The question is at which thickness of a film with (110) faces the electron affinity of MgCdSe2 (I-42d) comes to 3.643 eV, within 0.030 eV. It was answered by calculations with PBE0@PBE using GPAW 26.7.0. The geometries were taken from an earlier relaxation with PBEsol. Only the values 4.2, 8.5, 12.7 and 17 Å can be sampled in the calculations.

The calculation at 12.7 Å, the first of the series, gave 3.544 eV. As the value was too low and the direction of change was not yet known, a second run was made at 8.5 Å. It gave 3.414 eV. The direction proved wrong, and a run on the opposite side at 17 Å gave 3.623 eV. This result is within the tolerance, so the search was concluded.